Searching films that contain aluminium for a target electron affinity

Here we go through 10 films that contain aluminium, calculating the electron affinity of one at a time with revPBE in SIESTA 5.4.2, until one reaches 1.7 eV within 0.1 eV. All calculations start from structures relaxed with PBE. From earlier calculations, the candidates have the following band gaps.

| candidate | crystal structure | film | band gap (eV) |
|---|---|---|---|
| ScAlMgO4(11-20) | R3m | 6.5 Å | 3.876 |
| Al3GaPN3(11-20) | P3m1 | 6.6 Å | 1.301 |
| AlGaO3(100) | C2/m | 10.4 Å | 2.550 |
| Al4GaAs2P3(100) | Imm2 | 5.9 Å | 0.406 |
| Al4SbAsP2(11-20) | R3m | 10.1 Å | 0.465 |
| Al4InSb5(11-20) | R3m | 6.7 Å | 0.152 |
| CaAl2SiPb(11-20) | P3m1 | 4.3 Å | 0.748 |
| Al2O3(0001) | R-3c | 8.8 Å | 4.832 |
| Sc2AlN3(001) | Immm | 13.9 Å | 0.722 |
| NbAlO4(100) | C2/m | 17.5 Å | 3.144 |

For films that contain aluminium, earlier results suggest that as the band gap rises, the electron affinity tends to fall. That helps in choosing which candidate to try.

Our first choice is Al4GaAs2P3(100), with a result of 4.9 eV. Since the value is too high, we move to Al2O3(0001), which has a larger band gap (4.832 eV). The result is 1.7 eV. This crystal is the one we were looking for.